Among 8 films that contain tellurium, one with an electron affinity of 3.288 eV, within 0.050 eV, is sought. The electron affinity is calculated for one candidate at a time at the PBE level with SIESTA. The geometries used here were obtained from an earlier relaxation with LDA.

Earlier calculations provide the band gap of every candidate, and these values are collected below.

```
candidate,crystal structure,film,band gap (eV)
Ga2GeTe(11-20),R3m,4.2 Å,1.2
ZnTe(110),zinc blende,8.5 Å,2.4
Ge2SnTe2Se(11-20),P3m1,8.3 Å,0.6
Pt2TeSeS2(010),Cm,3.8 Å,0.5
MgCdTe2(11-20),P3m1,6.8 Å,2.5
ZnHgTeSe(11-20),R3m,6.4 Å,1.6
Zn2CdHg2Te5(010),Cm,6.6 Å,1.7
Sb4Te5Se(110),C2/m,14.2 Å,0.2
```

Among films that contain tellurium, a smaller electron affinity has mostly been found together with a larger band gap in earlier work. The selection is guided accordingly.

The first candidate, Sb4Te5Se(110), yields an electron affinity of 4.415 eV.

A larger band gap is sought next because the value is too high, and Zn2CdHg2Te5(010), with a band gap of 1.7 eV, gives 3.281 eV.

The target of 3.288 eV is thus met by this crystal, and no further candidates were examined.